Search among crystals of two elements for a given effective hole mass

Which of 8 crystals of two elements has an effective hole mass of 0.096 mₑ, within 0.020 mₑ? Candidates are calculated one after another with r2SCAN, run in GPAW. Known band gap of the candidates, from previous calculations:

```
candidate     structure  band gap (eV)
GaN            wurtzite          2.323
GeS2             P3_121          2.264
Ru2Ge3            P-4c2          0.440
SrI2           fluorite          3.603
MgSe           wurtzite          3.357
Si11Sn               C2          0.703
Si5Ge              Pmma          0.758
Mg2Pb      antifluorite          0.298
```

Among crystals of two elements, a larger band gap has mostly gone with a larger effective hole mass in earlier results. The choice is guided by this.

For Si5Ge, taken first, the effective hole mass is 0.200 mₑ. The result is too high, so a crystal with a smaller band gap is taken next: Ru2Ge3, with 0.440 eV. It gives 0.268 mₑ. The result for Ru2Ge3 moved away from the target, against the rule of thumb. So the band gap is not all that counts. The search continues. To bring the result down, Mg2Pb is calculated next, with a smaller band gap of 0.298 eV. It gives 0.096 mₑ. With this, a crystal matching the target of 0.096 mₑ is identified. The search ends here.